The ionisation energy of 10 single layers is calculated one by one with PBE in VASP until one comes to 6.1 eV within 0.1 eV.

The table lists the band gap of every candidate, taken from earlier calculations.

```
candidate   band gap (eV)
Mo3Se2S4            1.587
AlSb                0.588
MnBr2               1.588
Zr2PtSnSe8          0.426
ZrHf2S6             1.251
Ga3Te2S             1.730
SnPbI4              2.114
Zn2SnBr6            2.757
Sb4SeS5             0.632
Pb3Br4Cl2           2.841
```

The candidates are single layers. Earlier results for single layers indicate that a larger band gap mostly comes with a higher ionisation energy, and this guides which candidate is tried.

First candidate: Zn2SnBr6, giving 6.3 eV.

The next candidate, SnPbI4, has a smaller band gap of 2.114 eV and gives 6.1 eV.

With this result the crystal meets the target of 6.1 eV, after two runs in all.